### The in-plane stress of HfGeO4 (I4_1/a) and the biaxial strain in the (001) plane that delivers it

The aim here is to find the biaxial strain in the (001) plane at which HfGeO4 (I4_1/a) has an in-plane stress of -12.6 GPa, give or take 2.0 GPa, using calculations with PET-OMAD-S+D3(BJ) in UPET 0.3.1. The calculations can only be run at a fixed set of settings, however: -3, -1.5, +1.5 and +3 %.

The opening run is made at +1.5 % and returns 7.1 GPa. Because more stretching needs more tensile stress, a value that is too high points towards -3 %. Running that setting yields -16.1 GPa. The runs at -3 % and +1.5 % fall either side of the target, so -1.5 %, lying between them, comes next. The result is -7.8 GPa. No available setting hits the target. The neighbouring settings -3 % and -1.5 % bracket -12.6 GPa, yet both miss it by more than the tolerance allows. The nearest result comes from -3 %, with -16.1 GPa. Interpolating linearly between them puts the target at roughly -2.4 %.